**Searching films with (010) faces for a wanted ionisation energy**

Which of 11 films with (010) faces has an ionisation energy of 7.198 eV, within 0.200 eV? We calculate the ionisation energy with BLYP in SIESTA, one candidate at a time. The crystal structures were relaxed beforehand with PBEsol. Each candidate's band gap has been calculated before. The values are listed below.

```
candidate       crystal structure    film  band gap (eV)
Ta2WMoN4(010)                  Cm   6.1 Å          0.178
ScAlN2(010)                  C2/m   7.6 Å          0.713
Ga3SbAs2(010)                  Cc  10.7 Å          0.833
Na2MnCl4(010)                Pbam  11.8 Å          1.813
GeSnO4(010)                  Cmmm  13.1 Å          0.854
Sc2AlInN4(010)                 Cm   7.8 Å          0.491
ZrHfO4(010)                  Pmmn   7.1 Å          3.478
ZrTiPb2O6(010)               Amm2   8.0 Å          2.801
YTaO4(010)                   P2/c  16.3 Å          4.092
TaNO(010)                  P2_1/c   5.0 Å          0.733
Sc3AlN4(010)                 C2/m   7.7 Å          0.596
```

We use a trend from earlier results. In films with (010) faces, the ionisation energy is mostly higher when the band gap is larger.

First candidate: Sc2AlInN4(010). Result: 3.501 eV. Too low. We move to a larger band gap and pick ZrHfO4(010), whose band gap is 3.478 eV. This gives 5.525 eV. Since the result is too low, we choose a crystal with a larger band gap. This is YTaO4(010), at 4.092 eV. Its result is 7.228 eV. That matches the target. The search stops here.